Using VASP with PBEsol, we look for the strain along [110] under uniaxial stress at which the density of MgSe (rock salt) comes to 4.17 g/cm³, to within 0.01 g/cm³. Sampling is restricted to -1.5, 0, +1.5 and +3 %, with nothing in between.

Starting at −1.5 % yields 4.28 g/cm³. So far the result is too high. Because stretching a crystal usually lowers its density, the search turns to 0 %. The run there gives 4.24 g/cm³. Following a straight line through the last two runs leads to about +2.6 %. At +3 %, nearest to that, the result is 4.17 g/cm³. The target of 4.17 g/cm³ is met within the tolerance, and the search is complete after three runs.